Question: at which pressure does HfPbSO2 (P4/mmm) reach a band gap of 1.314 eV, to within 0.006 eV? The answer comes from PBEsol calculations run in Quantum ESPRESSO. Runs exist for 0, 2.5, 5, 7.5 and 10 GPa and for no other settings.

At 0 GPa, the first result is 1.339 eV.

An extreme setting was tried first. The value there is too high. Only one direction is left open. Setting 2.5 GPa is run next. It yields 1.312 eV. That result is within the tolerance, which ends the search.